The search covers 12 crystals of space group R-3m, looking for an effective electron mass of 0.262 mₑ within 0.020 mₑ, and each candidate is calculated individually with PBEsol in VASP. Earlier calculations already give the minimum direct gap for every candidate, as listed here:

| candidate | minimum direct gap (eV) |
|---|---|
| Rb4HgP2 | 0.94 |
| MgCdO2 | 1.81 |
| Rb4LiF5 | 5.67 |
| KLaO2 | 3.75 |
| Cs2ZnS2O6 | 4.20 |
| NaScSe2 | 1.88 |
| CaPbF4 | 4.85 |
| Ba2In2HgO6 | 0.30 |
| GaIn3N4 | 0.37 |
| Mg2ZnCdO4 | 1.75 |
| Mg2AlGa3O8 | 3.48 |
| Al3NO3 | 4.11 |

In earlier results for crystals of space group R-3m, those with a larger minimum direct gap have mostly had a larger effective electron mass as well, and this guides the choice here.

1. The search begins with KLaO2, for which the effective electron mass is 0.817 mₑ.
2. As the result lies above the target, the search continues with Ba2In2HgO6, where the minimum direct gap is smaller at 0.30 eV, and obtains 0.213 mₑ.
3. Following a linear estimate based on the last two results, a minimum direct gap near 0.58 eV should hit the target. Among the candidates left, GaIn3N4 (0.37 eV) is nearest and gives 0.085 mₑ.
4. For GaIn3N4 the value went the wrong way despite the rule of thumb, which shows that the minimum direct gap alone does not decide the outcome. Even so, the search goes on. As the result lies below the target, the search continues with NaScSe2, where the minimum direct gap is larger at 1.88 eV, and obtains 0.617 mₑ.
5. A linear estimate from the last two results points to a minimum direct gap of roughly 0.87 eV. The nearest remaining crystal is Rb4HgP2 (0.94 eV), and its result is 0.281 mₑ.

This is the one we were after, which ends the search after five runs.